**Search for a target volume per atom among crystals of space group R3m**

Target: a volume per atom of 12.256 Å³ (tolerance 0.600 Å³) among 11 crystals of space group R3m. I run PBEsol in VASP 6.6.1 on one candidate after another. The candidates with their known mean atomic mass:

| candidate | mean atomic mass (u) |
|---|---|
| NbVSiC | 45.99 |
| CuSiBiS | 83.17 |
| VWN | 82.93 |
| Ge4Sn3Te3Se4 | 96.10 |
| InAgAu | 139.89 |
| In7As2P5 | 79.18 |
| CaSn2PbO6 | 58.07 |
| SrTiNi2Bi2 | 111.81 |
| BaNb3O6 | 51.20 |
| CrCdTeSe | 92.74 |
| Ti2Si3C5 | 24.00 |

Earlier results for crystals of space group R3m show that those with a higher mean atomic mass mostly have a larger volume per atom. I use this to choose the next candidate.

I start with InAgAu: 18.716 Å³. Too high. I switch to a lower mean atomic mass, choosing SrTiNi2Bi2 at 111.81 u: 21.978 Å³. The result for SrTiNi2Bi2 moved away from the target, against the rule of thumb, so mean atomic mass is not all that counts. I carry on. Since the value is too high, I pick CaSn2PbO6, whose mean atomic mass is lower at 58.07 u. Result: 13.564 Å³. Taking the last two results as a straight line, the target lies at a mean atomic mass near 49.72 u, so I calculate BaNb3O6 (51.20 u) next: 12.143 Å³. It matches 12.256 Å³ within the tolerance, so this is the crystal I wanted.